Using r2SCAN+rVV10 in the unnamed code, we calculate the substitution energy of 12 point defects in crystals that contain arsenic one by one until one comes within 0.080 eV of 1.382 eV. The table below lists the distance to the site's neighbours for each candidate, as found in earlier calculations.

\begin{tabular}{lrrr}
\hline
candidate & crystal structure & defect & mean distance to neighbours (Å) \\
\hline
Li3AsO4 & Pmn2\_1 & Cl-doped, cell of 32 atoms & 2.32 \\
ZnGeAs2 & I-42d & Pb-doped, cell of 40 atoms & 2.66 \\
LaAsO4 & I4\_1/a & Sn-doped, cell of 24 atoms & 1.95 \\
Zn2GeSnAs4 & I-4 & Pb-doped, cell of 40 atoms & 2.68 \\
Ga2In6As7P & Pm & Zn-doped, cell of 32 atoms & 2.45 \\
Al4Ga2Sb5As & P3m1 & Si-doped, cell of 48 atoms & 2.62 \\
ZnGa2SiAs4 & I-42m & In-doped, cell of 40 atoms & 2.59 \\
GaInSbAs & Pmm2 & Pb-doped, cell of 32 atoms & 2.86 \\
Al5GaAs3P3 & P3m1 & Zn-doped, cell of 48 atoms & 2.41 \\
Ga7Sb3As4 & R3 & N-doped, cell of 28 atoms & 2.04 \\
CaMnBiAs & I4/mmm & Ni-doped, +3\% biaxial strain in the (001) plane, cell of 40 atoms & 2.52 \\
InAs & wurtzite & Ga-doped, cell of 36 atoms & 2.48 \\
\hline
\end{tabular}

To choose among the candidates, we lean on earlier results for point defects in crystals that contain arsenic. In those, a larger distance to the site's neighbours mostly came with a lower substitution energy.

1. The first candidate, In-doped ZnGa2SiAs4, gives 0.320 eV.
2. To bring the value up, we choose a crystal with a smaller distance to the site's neighbours, namely Cl-doped Li3AsO4 (2.32 Å). The result is 3.494 eV.
3. That is too high, so we pick a crystal with a larger distance to the site's neighbours next: Ni-doped CaMnBiAs, whose distance to the site's neighbours is 2.52 Å. It gives 1.059 eV.
4. Drawing a straight line through the last two points, the target should be near a distance to the site's neighbours of 2.49 Å. We take Ga-doped InAs (2.48 Å), the nearest one left, and get -0.023 eV.
5. For Ga-doped InAs, the value went the wrong way despite the rule of thumb. Clearly the distance to the site's neighbours does not tell the whole story, but we keep going. To bring the value up, we choose a crystal with a smaller distance to the site's neighbours, namely Zn-doped Al5GaAs3P3 (2.41 Å). The result is 1.428 eV.

This is close enough to the target of 1.382 eV, so the search ends with this crystal after five runs.